**Candidates among crystals that contain magnesium for a wanted transverse speed of sound**

Here is how I searched 14 crystals that contain magnesium for a transverse speed of sound of 2.97 km/s, within 0.06 km/s. The runs used PBEsol in VASP, one candidate at a time. These are the volumes per atom from earlier calculations, one per candidate.

| candidate | volume per atom (Å³) |
|---|---|
| MgTa2O6 (C2/m) | 12.3 |
| Mg2BeCdS4 (Cm) | 20.7 |
| K2MgO2 (Immm) | 17.9 |
| MgPbO3 (R3c) | 12.1 |
| BaMg2Sb2 (P-3m1) | 31.6 |
| MgZn3CdSe5 (Imm2) | 24.2 |
| Mg2TeSe (Cm) | 29.6 |
| Mg3Bi (Cu3Au type) | 23.7 |
| BaMgC2O6 (R-3m) | 12.0 |
| MgZnO2 (P-6m2) | 11.2 |
| Mg2Ag (I4/mmm) | 19.1 |
| CaLi4MgSi2 (R3m) | 18.3 |
| Mg6Sb3As (Cm) | 24.6 |
| Mg2CdTe2Se (P3m1) | 31.2 |

For crystals that contain magnesium, earlier results show a clear trend. A larger volume per atom usually means a lower transverse speed of sound. So I picked candidates with that in mind.

First up was BaMg2Sb2. The result was 2.39 km/s. The value was too low, so the next candidate needed a smaller volume per atom. MgZn3CdSe5 has 24.2 Å³. Its result was 2.08 km/s. With MgZn3CdSe5 the result moved the wrong way. So volume per atom isn't the only factor. I continued from there. Since the value falls short, I move to a smaller volume per atom and choose MgTa2O6 (12.3 Å³). The result is 2.56 km/s. That is too low, so I picked a crystal with a smaller volume per atom: MgZnO2, at 11.2 Å³. It gave 3.39 km/s. That is too high, so I picked a crystal with a larger volume per atom: MgPbO3, at 12.1 Å³. It gave 2.98 km/s. This one fits, so I stopped here.